We want the strain along [0001] under uniaxial stress at which Mg2SnF6 (P-62m) has a band gap of 3.799 eV, give or take 0.008 eV. To find it we run LDA calculations with SIESTA 5.4.2. We're limited here, because the only settings available for a run are -1, -0.5, 0, +0.5 and +1 %.

First we try 0 %. That gives 3.717 eV. We're too low, and we need a second point to see the trend, so we run at −1 %. The result is 3.634 eV. The linear estimate from the last two runs is about +0.99 %. We take +1 %, as close as we can get, which gives 3.800 eV. So we have hit the target of 3.799 eV within the tolerance, and it took three runs in total.